At which biaxial strain in the (110) plane does the minimum direct gap of TiSiC2 (P-4m2) come to 0.40 eV? The tolerance is 0.01 eV. To answer this, I ran PBEsol calculations in VASP 6.6.1. We were limited to runs at -2.4, -1.6, -0.8 and 0 %.

The first run, at −2.4 %, gives 0.50 eV. A value above the target at the end of the range leaves only one direction open. The run with −0.8 % comes next and gives 0.41 eV. This is within the tolerance. The search is complete.